This section searches 10 crystals that contain chromium for one with a transverse speed of sound of 4.4 km/s, to within 0.1 km/s. Candidates are calculated one at a time with rigid-ion Morse in LAMMPS. For each candidate, the mean nearest-neighbour distance is already known from earlier calculations. These values are listed below.

| candidate | structure | mean nearest-neighbour distance (Å) |
|---|---|---|
| CrFeO3 | R3c | 1.92 |
| LiTiCrO4 | Imma | 1.95 |
| CrFeO3 | R32 | 1.93 |
| MgCr4NiO8 | F-43m | 1.98 |
| CrFe3O6 | R3 | 1.92 |
| CaMgCr4O8 | F-43m | 2.03 |
| CaCr4CoO8 | F-43m | 2.03 |
| Cr3FeO6 | R3 | 1.93 |
| ZnCr4CoO8 | F-43m | 1.98 |
| Cr3FeCo2O8 | R-3m | 1.98 |

The choice was guided by a trend seen in earlier results for crystals that contain chromium, namely that a larger mean nearest-neighbour distance mostly comes with a lower transverse speed of sound.

The search begins with CrFeO3 (R32), for which the calculation gives 4.6 km/s.

As this is above the target, the next candidate is LiTiCrO4, whose mean nearest-neighbour distance of 1.95 Å is larger. Its calculation yields 4.5 km/s.

With this result the search is complete: this crystal is the one that was looked for, and it took two runs to find it.